The question for ZnSnO3 (R-3) is at which thickness of a film with (0001) faces its minimum direct gap reaches 1.951 eV, within 0.040 eV. We are answering it with PBE calculations in Quantum ESPRESSO 7.5. The available settings are 4.8, 9.5, 14.3 and 19.1 Å, and nothing in between can be run.

At 14.3 Å, the starting point, the result is 1.736 eV. Too low so far. To see which way the value moves, we ran a second point at 19.1 Å and got 1.626 eV. Since the last step went the wrong way, the next run is at 9.5 Å, on the other side. It comes out at 1.972 eV. This meets the target of 1.951 eV within the tolerance, and the search is finished.

The runs above are summed up in the table that follows, in the order we ran them.

| thickness (Å) | minimum direct gap (eV) |
|---|---|
| 14.3 | 1.736 |
| 19.1 | 1.626 |
| 9.5 | 1.972 |